Screening films with (11-20) faces for a given ionisation energy

Using LDA in SIESTA 5.4.2, we calculate the ionisation energy of 10 films with (11-20) faces one by one until a value of 5.47 eV, within 0.03 eV, is found. The calculations start from structures previously relaxed with r2SCAN. Values of band gap for all candidates, known from earlier calculations, are collected in the table below.

```
candidate	crystal structure	film	band gap (eV)
Ga2InB2Sb5(11-20)	R3m	4.1 Å	1.1
MgZn2Cd2Te5(11-20)	R3m	6.7 Å	1.9
K2PtC2(11-20)	P-3m1	12.7 Å	0.4
AlGa2SbAs2(11-20)	P3m1	6.2 Å	0.3
SiGe(11-20)	wurtzite	7.9 Å, H-capped	1.7
CdHg2Te3(11-20)	P3m1	9.2 Å	1.0
Zn2HgTe3(11-20)	P3m1	4.4 Å	2.1
ZnCd4Te4Se(11-20)	R3m	4.5 Å	2.1
Al3GaInP5(11-20)	R3m	5.9 Å	0.5
Ga2In3As3P2(11-20)	R3m	8.2 Å	1.2
```

Earlier results for films with (11-20) faces link a larger band gap to a higher ionisation energy in most cases, and the candidates are chosen accordingly.

For ZnCd4Te4Se(11-20), the first candidate, the ionisation energy comes out as 5.72 eV.

Since the result exceeds the target, the next candidate has a smaller band gap. This is MgZn2Cd2Te5(11-20) (1.9 eV), which gives 5.47 eV.

This crystal meets the target, and no further candidates are examined.